For Sb2Te3 (R-3m), runs with PBE+D3(BJ) in VASP search for the pressure that brings the mean nearest-neighbour distance to 3.04 Å, within 0.01 Å. At settings other than 0, 2, 4 and 8 GPa, no runs can be done.

At 2 GPa, the first run gives 3.01 Å. So far the result is too low. Because pressure usually brings the atoms closer together, the search turns to 0 GPa. The run there gives 3.04 Å. This falls within the tolerance, so the search for 3.04 Å ends with two runs.